We asked at which biaxial strain in the (11-20) plane the strain normal to the plane of NbN (WC type) reaches 0.67 %, to within 0.10 %, and answered this with PBEsol calculations in VASP. Runs could be performed only at -2, -1, +1 and +2 %.

At −2 %, the first calculation yields 1.38 %. Our value is too high. We know that a crystal that is stretched in a plane usually gets thinner across it, so the next setting to try is +1 %, and it yields −0.58 %. The linear estimate based on the last two runs is about −0.9 %. At −1 %, the nearest setting available, the result is 0.61 %. The result falls within the tolerance, which completes the search after three runs.

To make the procedure easier to follow, the runs described above are listed here in the order they were made.

| strain (%) | normal strain (%) |
|---|---|
| −2 | 1.38 |
| 1 | −0.58 |
| −1 | 0.61 |